# Mean nearest-neighbour distance of SrTiO3 (cubic perovskite) as a function of biaxial strain in the (001) plane

At which biaxial strain in the (001) plane does the mean nearest-neighbour distance of SrTiO3 (cubic perovskite) equal 2.1120 Å, within 0.0030 Å? PBE calculations in VASP are used to answer this. Runs are available at -4.5, -3, -1.5 and 0 % and at no intermediate or further settings.

The run at 0 % is the first and gives 2.1339 Å. It is known that stretching a crystal usually moves its atoms apart. With the current value too high, this points to −3 % as the next setting. The run gave 2.0898 Å. A linear estimate based on the last two runs gives −1.5 %. This is rounded to the nearest available setting, −1.5 %, which gives 2.1116 Å. The result is within the tolerance, which ends the search. In total, three runs were needed.